Calculations with PBE in SIESTA 5.4.2 were used to find the biaxial strain in the (110) plane at which the minimum direct gap of Sr2HfTiO6 (P4/mmm) came to 2.246 eV, to within 0.010 eV. Runs were available for 0, +1.5, +3 and +4.5 %, and only for these.

The run at 0 % came first and yielded 2.479 eV. The first run used a setting at one end of the range and gave a value that was too high. The search therefore moved to the only side left and tried +1.5 %, which gave 2.364 eV. The straight line through the last two points crossed the target at about +3.0 %. At +3 %, the nearest setting, the result was 2.273 eV. Since the last step had not gone far enough, the search continued to +4.5 %. The result was 2.200 eV. No setting met the tolerance. The target of 2.246 eV lay between the results for the neighbouring settings +3 % and +4.5 %, but neither was close enough. The closest was +3 %, with 2.273 eV, and a straight line between the two results reached the target at about +3.6 %.